At which pressure does the band gap of LiCoO2 (R-3m) come to 1.030 eV, within 0.006 eV? This is answered by LDA calculations carried out in FLEUR. Relaxation of the crystal structures had been carried out with PBEsol in advance. Runs are restricted to 0, 5, 10 and 15 GPa, and no other settings can be used.

The first run, at 5 GPa, gives 0.957 eV. The value is too low. To find which way to go, a run at 0 GPa is made, giving 0.908 eV.

The direction was wrong. A run on the other side, at 10 GPa, gives 0.997 eV. A linear estimate from the last two runs puts the target near 13.7 GPa. At 15 GPa, the closest setting available, 1.033 eV is obtained. This result lies within the tolerance of the target value, so no further runs were made.